## Setting the minimum optical phonon frequency of LaPb3 (Cu3Au type) by means of the pressure

At what pressure does the minimum optical phonon frequency of LaPb3 (Cu3Au type) come to 74.78 cm⁻¹, within 0.80 cm⁻¹? Calculations with PBEsol in VASP 6.6.1 provide the answer. I could run the calculations only at the following settings: 0, 2, 4 and 8 GPa.

My first calculation was made at 0 GPa and gave 58.95 cm⁻¹.

Since the first result, taken at the outermost setting, was too low, only one direction was left to explore. The next run used 2 GPa and returned 63.64 cm⁻¹.

A linear estimate from the last two results puts the target near 6.8 GPa. I used the closest available setting, 8 GPa, which gave 74.50 cm⁻¹.

With this value inside the tolerance, I ended the search, having made three runs.